**Adjusting the thickness of a film with (11-20) faces to reach a set ionisation energy in Ga2SbAs (P3m1)**

We sought the thickness of a film with (11-20) faces at which the ionisation energy of Ga2SbAs (P3m1) reaches 5.264 eV to within 0.030 eV, using r2SCAN calculations in the unnamed code. Runs are available at 4.2, 6.3, 8.4 and 10.6 Å and at no other settings.

We began at 10.6 Å, which yielded 5.007 eV.

An extreme setting was used for the first run, and its value fell short of the target. The remaining candidates therefore all lay to one side of it. Moving to 6.3 Å gave 5.245 eV.

The target is satisfied at 6.3 Å, where the value is 5.245 eV. This required two runs.